Which of 16 crystals that contain lithium has a minimum direct gap of 1.944 eV, to within 0.200 eV? The minimum direct gap is calculated for one candidate at a time, with WC in GPAW.

Each candidate is listed below together with its mean atomic mass, which is known in advance.

```
candidate                   mean atomic mass (u)
LiZnSb (P6_3mc)                               65
LiCoO2 (R-3m)                                 24
LiInSe2 (P-4m2)                               70
LiCdCl3 (cubic perovskite)                    45
LiF (rock salt)                               13
Li3BrO (Pm-3m)                                23
LiInSe2 (I-42d)                               70
SrLi4Se2I2 (P4/mmm)                           59
Li3ICl2 (I4/mmm)                              36
SrLiGaP2 (I-4m2)                              45
BaLiF3 (cubic perovskite)                     40
LiSbS2 (P3m1)                                 48
LiAlS2 (P3m1)                                 25
Li2HfPbSe4 (Pmm2)                             89
LiAlSe2 (I-42d)                               48
Li2NbBiO6 (R3)                                41
```

To guide the choice, we rely on earlier results for crystals that contain lithium: where the mean atomic mass is higher, the minimum direct gap is mostly smaller.

Our first candidate, Li3BrO, gives 4.284 eV. To bring the value down, we pick a crystal with a higher mean atomic mass: LiCdCl3, at 45 u. This gives 2.721 eV. A linear estimate from the last two results suggests a mean atomic mass of about 56 u. Among those left, SrLi4Se2I2 is nearest, with 59 u. Its result is 2.060 eV. As this falls within the tolerance, the search ends with this crystal, after three runs in total.